In this example, the question is which of 9 crystals of three elements has a minimum optical phonon frequency of 126.4 cm⁻¹, within 5.0 cm⁻¹. We calculate the minimum optical phonon frequency for one candidate at a time, using optB86b-vdW in VASP.

Since the mean nearest-neighbour distance of each candidate was calculated earlier, we can list it right away:

| candidate | structure | mean nearest-neighbour distance (Å) |
|---|---|---|
| NiAu2Sn | P4/mmm | 2.8381 |
| LiIn2Pt | Heusler | 2.8478 |
| SiSn3C4 | P-43m | 2.0295 |
| Ca3SnO | Pm-3m | 2.5955 |
| ZnHgSe2 | R3m | 2.5223 |
| Al2PN | P3m1 | 2.0319 |
| AgWO3 | cubic perovskite | 2.1200 |
| NaHF2 | R-3m | 1.4376 |
| LaZnSi | P6_3/mmc | 2.7045 |

What do earlier results for crystals of three elements tell us? Mostly, a larger mean nearest-neighbour distance goes together with a lower minimum optical phonon frequency, and we will let this guide the choice.

1. We begin with NaHF2. Its calculated minimum optical phonon frequency is 158.5 cm⁻¹.
2. That is too high, so next is a crystal with a larger mean nearest-neighbour distance: Al2PN, at 2.0319 Å. It gives 146.1 cm⁻¹.
3. The value lies above the target. A crystal with a larger mean nearest-neighbour distance is therefore next: AgWO3, whose mean nearest-neighbour distance is 2.1200 Å. It gives 84.4 cm⁻¹.

After three runs, it is time to take stock. The rule behind the search, together with the results we have, places the wanted mean nearest-neighbour distance between 2.0319 Å and 2.1200 Å. No candidate that is still untried lies in that range. Of everything computed, Al2PN came nearest, at 146.1 cm⁻¹.